Which of 11 crystals with the cubic perovskite structure has an elastic constant C12 of 85.3 GPa, within 5.0 GPa? The elastic constant C12 is calculated with MACE-MPA-0+D3(BJ) in MACE 0.3.16, one candidate at a time.

Values of the volume per atom from earlier calculations are given below for all candidates.

```
candidate  volume per atom (Å³)
YAlO3                    10.008
GaBiO3                   11.658
PbZrO3                   14.657
BaSnO3                   14.371
RbPbI3                   49.989
BaZrO3                   15.171
MgTiO3                   11.174
LaGaO3                   11.752
TlPbI3                   47.745
SrSnO3                   13.617
BaTiO3                   12.861
```

In earlier results for crystals with the cubic perovskite structure, the volume per atom and the elastic constant C12 mostly move in opposite directions: a larger volume per atom comes with a lower elastic constant C12. The search uses this.

1. The first candidate is RbPbI3. Its elastic constant C12 comes out as 6.2 GPa.
2. The value lies below the target. Next comes BaZrO3, which has a smaller volume per atom, namely 15.171 Å³, and gives 83.5 GPa.

This crystal is the one sought, and the search ends.